At which share of Ba replaced by Ca does the density of states near the Fermi level of Ba6NaLiN2 (P-6m2) reach 0.601 states/eV per atom, to within 0.010 states/eV per atom? Calculations with PBE+D3(BJ) in CP2K 2026.2 are used to find out. The calculations use structures that had previously been relaxed with PBEsol. A run may be requested at 0, 16.7, 66.7, 83.3 and 100 %, but not at any other setting.

The search starts at 16.7 %. The result there is 0.753 states/eV per atom.

The value is too high. A single run cannot tell us in which direction to move, so we try 66.7 % next, which gives 0.675 states/eV per atom.

Moving in the same direction, since the last step did not go far enough, we try 83.3 % and obtain 0.602 states/eV per atom.

The value lies inside the tolerance, so the search finishes with three runs.